Search for a specified formation energy among crystals that contain cobalt

Which of 13 crystals that contain cobalt has a formation energy of -2.3854 eV/atom, to within 0.0700 eV/atom? To answer this, the formation energy is calculated for individual candidates in turn, using PBEsol in VASP.

The candidates and their mean nearest-neighbour distance, as obtained in earlier calculations, are listed in the table below.

| candidate | structure | mean nearest-neighbour distance (Å) |
|---|---|---|
| Co2Si | I4/mmm | 2.32 |
| Al4CoPtRh2 | Cmmm | 2.53 |
| CoNi4Si10 | I4/m | 2.31 |
| Ta5NbCo2S12 | P321 | 2.33 |
| Nb2Co7WMo3 | R3m | 2.46 |
| CoAuSn2 | P-3m1 | 2.60 |
| CdCo3O4 | Pm-3m | 2.18 |
| FeCo2Pd | C2/m | 2.49 |
| Sr2VCoO6 | P4/mmm | 2.03 |
| FeCo | CsCl type | 2.42 |
| Mg5Co9As7 | P-6 | 2.38 |
| FeCo3Ni | R3m | 2.45 |
| TaCoSn2O6 | Fm-3m | 2.07 |

Within crystals that contain cobalt, earlier results show a higher formation energy for most of those with a larger mean nearest-neighbour distance. This serves as a guide in choosing among the candidates. For FeCo3Ni, the first candidate, the calculated formation energy is 0.0289 eV/atom. With the result too high, a candidate with a smaller mean nearest-neighbour distance is selected, namely Sr2VCoO6 at 2.03 Å. It yields -2.4193 eV/atom. The search is therefore complete, with this crystal as the result after two runs.